**Crystals of three elements: identification of a crystal with a target mean nearest-neighbour distance**

Target: a mean nearest-neighbour distance of 2.04 Å, within 0.02 Å. Candidates: 8 crystals of three elements. Method: PET-OMat-S in UPET, one candidate per run.

Candidates and their known mean atomic masses:

```
candidate  structure  mean atomic mass (u)
NdAlSi        I4_1md                    66
FeCu5Sn6         R-3                    90
Fe3NiN         Pm-3m                    48
Mn2PI          P-6m2                    67
TiAlCu2         P4mm                    50
Zr6CN5          P2/m                    52
Ba3SrSi8         R32                    60
Si2SnPb5        P3m1                   151
```

For crystals of three elements, earlier results indicate that a higher mean atomic mass mostly goes with a larger mean nearest-neighbour distance. The next candidate is chosen on this basis. Starting with FeCu5Sn6, the result is 2.58 Å. Since the value is above the target, Fe3NiN is chosen next for its lower mean atomic mass of 48 u. It yields 2.04 Å. This crystal is the one sought, and the search ends.